Calculations with PBE in ABINIT were used to establish at which pressure the band gap of Cd4Te2SeS (Pm) comes to 0.404 eV, with a tolerance of 0.004 eV. No settings other than 0, 0.5, 1, 1.5 and 2 GPa are accessible in the calculations.

The first setting tested was 1.5 GPa, giving 0.385 eV. Being below the target, this value calls for a second run to show which way to go. At 1 GPa, 0.363 eV was obtained.

A linear estimate from the last two results places the target near 1.93 GPa. The closest available setting is 2 GPa, which gave 0.406 eV. With this result inside the tolerance, the search was concluded after three runs.

The sequence of runs is reproduced in the table that follows.

\begin{tabular}{lr}
\hline
pressure (GPa) & band gap (eV) \\
\hline
1.5 & 0.385 \\
1 & 0.363 \\
2 & 0.406 \\
\hline
\end{tabular}